At which biaxial strain in the (010) plane does Ge7Sn5 (C2) attain a mean nearest-neighbour distance of 2.5968 Å within 0.0020 Å? I address this question with r2SCAN in VASP 6.6.1. The settings available to me were -1.5, 0, +1.5 and +3 %, and I have no results in between.

A first calculation at 0 % results in 2.5874 Å.

At this point my result was too low. It is known that stretching a crystal usually moves its atoms apart, so the next setting I chose was +3 %, and it yielded 2.6088 Å.

The last two runs, joined by a straight line, put the target at roughly +1.3 %. At +1.5 %, the nearest available setting, I find 2.5982 Å.

This matches the target of 2.5968 Å within the tolerance, so I stopped the search after three runs.

The following table collects these runs in the order I made them.

```
strain (%)  mean nearest-neighbour distance (Å)
0                                        2.5874
3                                        2.6088
1.5                                      2.5982
```